Here we want to know what pressure brings the volume per atom of SrTiO3 (cubic perovskite) to 11.81 Å³, within a tolerance of 0.02 Å³. Each step is a calculation with rigid-ion Morse using LAMMPS. In this tutorial, the only settings we can run are 0, 2, 4 and 6 GPa.

Our first try is at 0 GPa, and it gives 12.07 Å³.

So far the value is too high. Since pressure lowers the volume per atom, the next setting should lie on the side this points to, so we try 2 GPa. It gives 11.93 Å³.

Using a straight line through the two latest results, the estimate is about 3.7 GPa. The closest setting we can use is 4 GPa, and it yields 11.80 Å³.

Here the result matches the target of 11.81 Å³ within the tolerance, and the search ends.